We screen 9 films with (010) faces for an electron affinity of 6.93 eV, within 0.10 eV, calculating one candidate after another with PBEsol in GPAW 26.7.0.

The table lists the band gap of the candidates, taken from earlier calculations.

```json
[
  {"candidate": "AlGa2SbAs2(010)", "crystal structure": "Imm2", "film": "10.3 Å", "band gap (eV)": 0.470},
  {"candidate": "Al2GaP3(010)", "crystal structure": "Imm2", "film": "5.8 Å", "band gap (eV)": 0.485},
  {"candidate": "CsBaI3(010)", "crystal structure": "Pnma", "film": "7.9 Å", "band gap (eV)": 3.471},
  {"candidate": "Al2InP3(010)", "crystal structure": "Imm2", "film": "17.8 Å", "band gap (eV)": 0.932},
  {"candidate": "SnPb2TeSe2(010)", "crystal structure": "Immm", "film": "13.1 Å", "band gap (eV)": 0.288},
  {"candidate": "RbBSe3(010)", "crystal structure": "P2_1/c", "film": "18.4 Å", "band gap (eV)": 1.589},
  {"candidate": "PbO2(010)", "crystal structure": "–", "film": "15 Å, O at the surface", "band gap (eV)": 0.146},
  {"candidate": "BaSr4O5(010)", "crystal structure": "Immm", "film": "10.4 Å", "band gap (eV)": 2.461},
  {"candidate": "CsInTe3(010)", "crystal structure": "P2_1/c", "film": "19.9 Å", "band gap (eV)": 1.092}
]
```

Earlier results for films with (010) faces show that those with a larger band gap mostly have a smaller electron affinity, which guides the choice.

1. The search begins with BaSr4O5(010), at 1.07 eV.
2. This is too low, so a crystal with a smaller band gap is next: PbO2(010), at 0.146 eV. It gives 7.00 eV.

The result meets the target of 6.93 eV within tolerance, and the search ends with this crystal after two runs.